The objective was a volume per atom of 11.756 Å³, within 0.500 Å³, from one of 12 crystals that contain oxygen. Candidates were calculated one after another in VASP with PBE.

The mean atomic mass was known for each candidate in advance:

```json
[
  {"candidate": "ZnAl2Ga2CdO8", "structure": "C2/m", "mean atomic mass (u)": 35.7},
  {"candidate": "LuSc2Al3O9", "structure": "Cmmm", "mean atomic mass (u)": 32.7},
  {"candidate": "SiO2", "structure": "C2", "mean atomic mass (u)": 20.0},
  {"candidate": "KAgO", "structure": "I4/mmm", "mean atomic mass (u)": 54.3},
  {"candidate": "GaAgO2", "structure": "I-42d", "mean atomic mass (u)": 52.4},
  {"candidate": "Ta3NbO10", "structure": "P4mm", "mean atomic mass (u)": 56.8},
  {"candidate": "GeSnO4", "structure": "P2/c", "mean atomic mass (u)": 42.6},
  {"candidate": "Li2VOsO6", "structure": "R3", "mean atomic mass (u)": 35.1},
  {"candidate": "LaYO3", "structure": "P3m1", "mean atomic mass (u)": 55.2},
  {"candidate": "Ca4S3O", "structure": "Pm-3m", "mean atomic mass (u)": 34.1},
  {"candidate": "Ba3Mg2ZnB3O9F3", "structure": "R3", "mean atomic mass (u)": 36.2},
  {"candidate": "Cs2Zn3N2O", "structure": "P6/mmm", "mean atomic mass (u)": 63.2}
]
```

The choice was guided by earlier results for crystals that contain oxygen, among which a higher mean atomic mass mostly went with a larger volume per atom. A first calculation for Ta3NbO10 returned 19.224 Å³. Since the value exceeded the target, GeSnO4 was chosen for its lower mean atomic mass of 42.6 u. The result was 10.898 Å³. Too low. The next candidate, GaAgO2, had a higher mean atomic mass (52.4 u) and gave 14.118 Å³. The search ended without a match. Based on the results so far and the rule that guided the search, the wanted crystal was expected to have a mean atomic mass between 42.6 u and 52.4 u, but none of the untried candidates fell in that range. The closest result was that of GeSnO4, at 10.898 Å³.